At which biaxial strain in the (110) plane does the mean nearest-neighbour distance of W3MoO12 (P4/mmm) reach 1.9215 Å, within 0.0020 Å? I answer this with SevenNet-0 calculations in SevenNet. Runs are available at -2.4, -1.2, 0, +1.2 and +2.4 % and at no other setting.

I begin with -2.4 %, which yields 1.9023 Å. The value so far is too low. Since stretching a crystal usually moves its atoms apart, I know which side to search on, and I try -1.2 % next. It gives 1.9144 Å. According to a linear estimate from the last two runs, about -0.5 % should hit the target. The nearest available choice is 0 %. It yields 1.9254 Å. No setting reaches the target within the tolerance. The neighbouring settings -1.2 % and 0 % give results on either side of 1.9215 Å, but neither is close enough. The closest is 0 %, with 1.9254 Å. A straight line between the two results reaches 1.9215 Å at about -0.4 %.